The pressure at which the mean nearest-neighbour distance of ZrSnSe2S2 (P-4) equals 2.4530 Å, to within 0.0010 Å, is found by calculations in VASP with r2SCAN. Only the following settings are available for calculation: 0, 1.5, 3, 4.5 and 6 GPa.

First run: 0 GPa, result 2.4664 Å. The current result is too high. It is known that pressure usually brings the atoms closer together. The search therefore moves to 3 GPa, which yields 2.4529 Å. This meets the target 2.4530 Å within the tolerance. The search ends, having taken two runs.